The biaxial strain in the (001) plane at which Ba3TiAl2O8 (Cm) reaches a chosen band gap

We look for the biaxial strain in the (001) plane that brings the band gap of Ba3TiAl2O8 (Cm) to 2.45 eV, allowing a deviation of 0.01 eV. The runs are PBEsol calculations carried out in Quantum ESPRESSO. Calculations are available only at -1, -0.5, 0, +0.5 and +1 %, so the answer has to be chosen from among these settings.

Starting at 0 %, the result is 2.39 eV. The value is below the target, but one run alone does not show the direction, so we try -1 % next and obtain 2.33 eV. Drawing a straight line through the last two results, we expect the target near +1.00 %. We therefore run at +1 %, the closest available setting, and obtain 2.45 eV. With this result inside the tolerance, the search is finished.